## Finding the strain along [001] under uniaxial stress at which Ba2GeO4 (I4/mmm) reaches a target mean nearest-neighbour distance

Using Quantum ESPRESSO 7.5 with PBEsol, we search for the strain along [001] under uniaxial stress that gives Ba2GeO4 (I4/mmm) a mean nearest-neighbour distance of 2.1440 Å, accepting any result within 0.0009 Å of this value. Within the present set of calculations, the setting can take only the values -1, 0, +1 and +2 %, and values in between are not accessible.

The first run, at 0 %, gives 2.1549 Å.

As the current result is too high and stretching a crystal usually moves its atoms apart, the search continues on the side this indicates, with -1 %. That run gives 2.1445 Å.

The target of 2.1440 Å is thus met within the tolerance, which concludes the search.